So for MoS2 (single layer), we're looking for the biaxial strain in its plane where the effective electron mass comes out at 0.396 mₑ, within 0.010 mₑ. The runs are PBEsol, done in GPAW 26.7.0. Runs are possible at -1.2, 0, +1.2 and +2.4 %. That's the full list.

At 0 %, the result is 0.460 mₑ. That's our starting point. The value is too high. To see which way it moves, we need a second run. At +1.2 % it's 0.422 mₑ. Put a straight line through those two points. The target sits at roughly +2.0 %. We run +2.4 %, the nearest setting, and get 0.397 mₑ. That is within the tolerance. We stop here.

The table below lists every run so far, in order.

```
strain (%)  electron mass (mₑ)
0                        0.460
1.2                      0.422
2.4                      0.397
```